Finding the share of Li replaced by Na at which the band gap of LiGe2N3 (Cmc2_1) is 2.485 eV, within 0.020 eV, took several PBE calculations in CP2K 2026.2, which I describe below. Bear in mind that the calculations can be set up at 0, 25, 50 and 100 % and at no other settings.

My starting point was 100 %, and the result there was 2.278 eV.

With the first run at the very end of the range and its value too low, there was just one direction left to go. 25 % came next and gave 2.477 eV. Since this lies within the tolerance, the search was complete after two runs.